The bulk modulus as a search criterion across crystals that contain molybdenum

The goal is a bulk modulus of 40.3 GPa, within 1.0 GPa. We test 17 crystals that contain molybdenum one by one, using rVV10 in the unnamed code.

The table lists the formation energy of each candidate, taken from earlier calculations.

```
candidate  structure  formation energy (eV/atom)
WMoSe4         P-6m2                     -0.5269
MoAsBr         P-6m2                     -0.0303
HfMoS4         P-6m2                     -1.1492
WMoSe6          Amm2                      0.0213
WMoTe2S2          Cm                     -0.4878
MoTeSe         P-3m1                     -0.3595
TaMoTe2S2       P3m1                     -0.5863
WMoO6             Pm                     -2.1759
PtMoS4         P-6m2                     -0.3854
MoTe2       P6_3/mmc                     -0.1797
MoTeSe        P6_3mc                     -0.3654
WMoO6         Pmn2_1                     -2.1749
WMoTe4         P-3m1                     -0.0761
NbMoS4          C2/m                     -1.0595
MoSe2            R3m                     -0.5936
MoSnS4          P2/m                     -0.5377
MoO3            Pnma                     -2.0863
```

Among crystals that contain molybdenum, those with a higher formation energy mostly have a lower bulk modulus, according to earlier results. The search uses this trend.

First, NbMoS4: the bulk modulus is 54.3 GPa. This is too high, so a crystal with a higher formation energy is next: WMoSe6, with 0.0213 eV/atom. It gives 34.8 GPa. Linear estimate: a formation energy of about -0.2835 eV/atom. Nearest remaining candidate: MoTeSe (P-3m1), at -0.3595 eV/atom. Result: 44.2 GPa. A linear estimate from the last two results points to a formation energy near -0.2015 eV/atom. The closest remaining candidate is MoTe2 (-0.1797 eV/atom). Its result is 40.1 GPa. This crystal is the one sought, and the search stops.